Screening crystals that contain chlorine by mean nearest-neighbour distance

Our target is a mean nearest-neighbour distance of 3.0152 Å, within 0.0200 Å, among 11 crystals that contain chlorine. The mean nearest-neighbour distance is calculated one crystal at a time with PBEsol in the unnamed code.

For each candidate we already know the mean atomic mass, shown in the table below.

```
candidate       structure  mean atomic mass (u)
MgZr2P3Cl          P4/mmm                    48
Y2I2NCl             P-4m2                    80
Rb2WCl6             Fm-3m                    63
Na2Li2AgBr2Cl3       Imm2                    43
Ca4Cl5F3               Pm                    33
PbSbCl               P3m1                   121
CdSnSbCl             Pmmn                    97
K2Na4MnCl8         I4/mmm                    34
BaSrBiCl           P4/mmm                   117
Cs6Br3ClO            R-3c                    99
Cs2PtI2Cl2           Cmmm                   112
```

Among crystals that contain chlorine, a higher mean atomic mass mostly goes with a larger mean nearest-neighbour distance, according to earlier results. That helps us pick the next candidate.

Starting with K2Na4MnCl8, we get 2.7330 Å.

Too low, so we move to a higher mean atomic mass and try Y2I2NCl (80 u), which gives 2.8382 Å.

The value is too low. Going to a higher mean atomic mass, the next candidate is Cs6Br3ClO at 99 u, giving 3.1036 Å.

Drawing a straight line through the two latest results, we expect the target near a mean atomic mass of 93 u. We take CdSnSbCl (97 u) and get 3.0017 Å.

That matches 3.0152 Å within the tolerance, so this crystal is our answer.